Which of 16 crystals that contain gallium has a band gap of 1.82 eV, to within 0.20 eV? To answer this, the band gap is calculated candidate by candidate with MS2, using GPAW. The crystal structures were taken from an earlier relaxation with PBEsol. The table below gives the known mean atomic mass of all candidates.

```
candidate,structure,mean atomic mass (u)
GaSb,zinc blende,95.74
AlGaSe3,Cm,66.72
AlGaIn3As2P3,Pm,68.39
Ga3Co,P4_2/mnm,67.03
Ga2HgSe4,I-4,93.70
AlGaB2N4,Cm,21.79
AlGaO3,R-3,28.94
Al2GaAu3Te6,Cm,123.35
NbGa3,I4/mmm,75.52
AlGaO3,Cm,28.94
LuGaO3,P6_3/mmc,58.54
AlGa2N3,Imm2,34.74
Al2GaP3,Imm2,36.10
Ga4SbAs2P,Cm,72.68
Ga5Sb2AsN2,C2,69.51
Al2GaP3,I-4m2,36.10
```

For crystals that contain gallium, earlier results indicate that a higher mean atomic mass mostly comes with a smaller band gap, so the next candidate is picked accordingly.

The search starts with Ga3Co, whose band gap is calculated to be 0.00 eV. The result is below the target, so we continue with AlGa2N3, a candidate with a lower mean atomic mass (34.74 u), and obtain 2.66 eV. This is too high, so the next candidate should have a higher mean atomic mass. We choose Al2GaP3 (Imm2), whose mean atomic mass is 36.10 u, and obtain 1.96 eV. The crystal therefore matches the target within the tolerance and is the one the search was looking for.